Tuning the density of Cd2SeS (R3m) by biaxial strain in the (0001) plane

We search for the biaxial strain in the (0001) plane at which the density of Cd2SeS (R3m) reaches 5.48 g/cm³ within 0.01 g/cm³, computing each run with Stillinger-Weber in LAMMPS. The setup permits runs at -3, -2, -1 and 0 %. No intermediate or further settings enter the calculation.

The first run, at -1 %, gives 5.39 g/cm³. The current value is too low. Since stretching a crystal usually lowers its density, the search moves to -2 %, which gives 5.48 g/cm³. This is close enough to the target of 5.48 g/cm³, and the protocol ends after two runs.